This search looks for the biaxial strain in the (001) plane that gives Li3Ag2F5 (Immm) a minimum direct gap of 1.255 eV, within 0.010 eV. Each run is a calculation with PBEsol in VASP. Runs were possible at a fixed set of values, namely -1.6, -0.8, 0, +0.8 and +1.6 %.

We start at 0 %. The result is 1.138 eV.

Too low, then. One point alone does not reveal the direction, so the next run is at +0.8 %. It returns 1.201 eV.

Following a straight line through the last two points leads to about +1.49 %. The nearest setting on offer is +1.6 %, and it yields 1.260 eV.

The value falls within the tolerance. With three runs, the search is complete.